The question is at which biaxial strain in the (0001) plane the volume per atom of AlBN2 (P3m1) equals 8.091 Å³, to within 0.020 Å³. It is answered by PBEsol calculations carried out in VASP. Runs are available only at the following settings: -2.4, -1.6, -0.8 and 0 %.

The first run is made at 0 % and gives 8.211 Å³.

As stretching a crystal usually gives it more volume, a value that is too high indicates on which side to continue. The next run uses -1.6 % and yields 7.995 Å³.

A straight line through the two most recent results crosses the target at approximately -0.89 %. Calculated at -0.8 %: 8.103 Å³.

The search is terminated: the tolerance is satisfied after three runs.

Runs, in chronological order:

```
strain (%)  volume per atom (Å³)
0                          8.211
-1.6                       7.995
-0.8                       8.103
```